**How a crystal with a target Debye temperature is picked out from crystals of space group R-3m**

The task is to find which of 12 crystals of space group R-3m has a Debye temperature of 150 K, within 30 K. For this, the Debye temperature of one candidate after another is calculated with PET-MAD-S 1.6, using UPET. The volume per atom of each candidate is known from earlier calculations and is listed in the following table.

| candidate | volume per atom (Å³) |
|---|---|
| LiSbTe2 | 28.3 |
| ScVC2 | 10.5 |
| LiSbSe2 | 23.2 |
| Al2CS | 11.9 |
| LiSbS2 | 20.4 |
| GaBiN2 | 12.8 |
| ZrHfH4 | 9.0 |
| ZnPbSe2 | 23.7 |
| TaNbSi2 | 16.7 |
| K4HgAs2 | 38.1 |
| PtSn3S8 | 23.0 |
| SrZrSb2 | 30.3 |

Among crystals of space group R-3m, a larger volume per atom has mostly been found together with a lower Debye temperature in earlier results. The search is guided by this rule. To begin with, the Debye temperature of SrZrSb2 is calculated. It is 244 K. A larger volume per atom should bring the value down, so K4HgAs2 is chosen, with 38.1 Å³. Its result is 144 K. The crystal that was sought has thus been found.